Tuning AlN (rock salt) to a wanted volume per atom by varying the share of Al replaced by In

At what share of Al replaced by In does AlN (rock salt) reach a volume per atom of 12.439 Å³, to within 0.200 Å³? Calculations with PBEsol in VASP can settle this. You can't pick an arbitrary value here. Runs are possible only at 0, 25, 50, 75 and 100 %.

I started at 0 %, which gives 8.272 Å³. Too low on the first try, and that try was already at one end of the range. So the remaining candidates all lie on one side, and the next run uses 50 %, giving 10.724 Å³. Fitting a straight line to the last two runs suggests 85 %. The closest setting on offer is 75 %, and the result is 11.694 Å³. A straight line through the last two runs reaches the target at about 94 %. The nearest available setting is 100 %, which gives 12.567 Å³. The result is within the tolerance around the target, which ends the search after four runs.